Among 14 crystals that contain gold, one was sought with a mean nearest-neighbour distance of 2.665 Å, within 0.030 Å. The PBEsol calculations, run in VASP 6.6.1, took one candidate at a time. The table gives the mean atomic mass of each candidate, known in advance.

| candidate | mean atomic mass (u) |
|---|---|
| Zn4CdCoAu2 (R-3m) | 103.35 |
| InAuSn2 (P-6m2) | 137.30 |
| InNi6CuAu4 (Pmm2) | 109.87 |
| Zn3Ni3Au2 (P-4m2) | 95.77 |
| InCu2Au (P3m1) | 109.72 |
| NiAuB (Pmn2_1) | 88.82 |
| Mn3AlAuO8 (Cm) | 39.75 |
| Al2GaAu3S6 (Cm) | 75.58 |
| K2LuAuI6 (Fm-3m) | 121.15 |
| MnAu4 (C2/m) | 168.56 |
| AuSbAsCl (R3m) | 107.28 |
| MnInNiAu (P4/nmm) | 106.36 |
| ZnAu2SiSe2S2 (C2) | 88.68 |
| Cu2Ag2Au3Sn2 (P3m1) | 130.13 |

The choice of candidates drew on a pattern seen earlier in crystals that contain gold: where the mean atomic mass was higher, the mean nearest-neighbour distance was mostly larger as well. The first candidate was AuSbAsCl, with a mean nearest-neighbour distance of 2.729 Å. Since the value was above the target, Zn4CdCoAu2 was tried next, with a lower mean atomic mass of 103.35 u. The result was 2.567 Å. Too low, and the search moved to a higher mean atomic mass, choosing MnInNiAu (106.36 u), which gave 2.667 Å. MnInNiAu gave 2.667 Å, close enough to 2.665 Å. In all, three runs were needed.